Among 9 crystals of space group P3m1, one with a Fermi velocity of 2.175 ×10⁵ m/s, within 0.080 ×10⁵ m/s, is sought. Calculations use PBE in VASP, for one candidate at a time.

The known mean atomic mass of the candidates is as follows.

| candidate | mean atomic mass (u) |
|---|---|
| HfNbN2 | 74.85 |
| NbCdSb2 | 112.21 |
| GaBBi2 | 124.62 |
| TaMoN2 | 76.23 |
| CuPtAsI | 115.11 |
| AlRuW | 103.96 |
| HfWCN | 97.09 |
| TiWN | 81.90 |
| FeNi2Rh | 69.04 |

In earlier results for crystals of space group P3m1, the mean atomic mass and the Fermi velocity mostly rise together. A higher mean atomic mass thus points to a higher Fermi velocity. This guides the choice. We start with AlRuW. The calculated Fermi velocity is 3.880 ×10⁵ m/s. This lies above the target. We therefore try FeNi2Rh, whose mean atomic mass is lower, at 69.04 u. Its result is 2.073 ×10⁵ m/s. A straight line through the last two results puts the target at a mean atomic mass of about 71.01 u. Of the crystals left, HfNbN2 comes nearest, with 74.85 u. It gives 2.821 ×10⁵ m/s. The search aimed at 2.175 ×10⁵ m/s. From the results and the guiding rule, the mean atomic mass of the wanted crystal should fall between 69.04 u and 74.85 u. No untried candidate lies there. The value for FeNi2Rh, 2.073 ×10⁵ m/s, came closest. The search therefore ended without a result.